## Exercise: a search through films with (11-20) faces for a chosen ionisation energy

Here we search for an ionisation energy of 4.905 eV, within 0.040 eV, among 8 films with (11-20) faces. Candidates are calculated one at a time with PBE in GPAW 26.7.0. All calculations start from structures relaxed beforehand with PBEsol.

For each candidate, the band gap is known from earlier calculations, as shown in the table.

```
candidate	crystal structure	film	band gap (eV)
SnPbSe2(11-20)	R-3m	8.5 Å	0.813
Ga3AsP2(11-20)	P3m1	3.9 Å	1.769
GaInAsN(11-20)	P3m1	7.5 Å	0.617
GaInSbAs(11-20)	R3m	6.5 Å	0.238
Al2GaInP4(11-20)	P3m1	7.8 Å	1.905
GaAlP2(11-20)	R3m	3.9 Å	2.092
KMgAs(11-20)	P6_3mc	4.5 Å	0.971
GeTe(11-20)	R3m	8.3 Å	0.660
```

Earlier results tell us something useful here: among films with (11-20) faces, the ionisation energy is mostly higher when the band gap is larger. The choice of candidates follows this trend.

First we calculate GaAlP2(11-20) and obtain 5.701 eV.

Since we are above the target, we move to a smaller band gap and try Ga3AsP2(11-20), with a band gap of 1.769 eV. This gives 5.453 eV.

From a linear estimate based on the last two runs, the target should lie at a band gap near 1.055 eV. The closest candidate left is KMgAs(11-20), with 0.971 eV. Its result is 2.833 eV.

The search ends here without a hit. The rule that guided it, combined with what we computed, points to a band gap somewhere from 0.971 eV to 1.769 eV. There is no untried candidate in that interval, so we stop. For the record, the closest result was the one for Ga3AsP2(11-20), at 5.453 eV.